Among 14 crystals that contain oxygen, one is sought whose band gap equals 0.7 eV to within 0.1 eV. Calculations with PBEsol in VASP are made for a single candidate at a time. The formation energy of each candidate is known from earlier calculations and is listed below.

```
candidate    structure  formation energy (eV/atom)
CaZrSnPbO6       F-43m                      −2.378
Zn2CuO3           Imm2                      −1.088
Mn4CuO8           R-3m                      −1.540
Sr2MnSnO6       P4/mmm                      −2.305
ZrHf2SnO8           Pm                      −3.118
ZrHfN2O           I4mm                      −2.285
MnFeC2O6           R-3                      −1.352
Gd2CuO4         I4/mmm                      −2.750
Nb2AuBiO6         Pmm2                      −1.928
As2SeO2         I4/mmm                      −0.591
Cs5Rb6NaO12       Pmm2                      −1.080
Lu2HfSiO7           Cm                      −3.405
SiGePb2O8           P3                      −1.366
Ba2BiPO6         Fm-3m                      −2.284
```

For crystals that contain oxygen, previous results indicate that the band gap is mostly smaller where the formation energy is higher, and the search makes use of this.

The first candidate is ZrHf2SnO8, whose band gap comes out at 3.0 eV. The result lies above the target. The next choice, Nb2AuBiO6, has a higher formation energy of −1.928 eV/atom and gives 0.7 eV. With this the search is complete after two runs: this is the crystal required.